Here we search among 12 crystals of four elements for a crystal with a transverse speed of sound of 3.52 km/s, give or take 0.06 km/s. Each candidate is calculated separately with SevenNet-0 in SevenNet.

Earlier calculations have already provided the volume per atom for every candidate, as shown in the table below.

| candidate | structure | volume per atom (Å³) |
|---|---|---|
| SrCaNF | R3m | 17.701 |
| Al2In3AsP4 | Cm | 24.487 |
| ScAlIn2O6 | P-6m2 | 12.283 |
| Sr2SnPbO6 | P4mm | 14.988 |
| Al6Sb2AsP3 | Pm | 23.756 |
| SiGe4SnN8 | R3m | 10.509 |
| BaCo2AsP | I4mm | 19.074 |
| ZnAlGaSe4 | I-4 | 25.021 |
| MnFeNiPd | P4mm | 13.040 |
| IrRuSiGe | Pmn2_1 | 14.682 |
| BeFeCoSi | F-43m | 9.726 |
| MgAlInO4 | R3m | 11.548 |

A helpful pattern comes from earlier results for crystals of four elements: when the volume per atom is larger, the transverse speed of sound is mostly lower. We use this to decide where to look.

To get started, we calculate SrCaNF and obtain 2.60 km/s.

That falls short of the target, so we move to a smaller volume per atom and calculate SiGe4SnN8 (10.509 Å³). The result is 4.33 km/s.

Estimate by straight line: volume per atom ≈ 13.876 Å³. Next IrRuSiGe (14.682 Å³): 2.05 km/s.

From a linear estimate based on the last two results, the target lies at a volume per atom of about 11.992 Å³. Among those left, ScAlIn2O6 is nearest (12.283 Å³) and gives 3.42 km/s.

A linear estimate from the last two results gives a volume per atom of about 12.108 Å³. The closest remaining candidate is MgAlInO4, at 11.548 Å³. The result is 3.51 km/s.

So this is the crystal we were looking for, with a result close enough to 3.52 km/s. The search took five runs.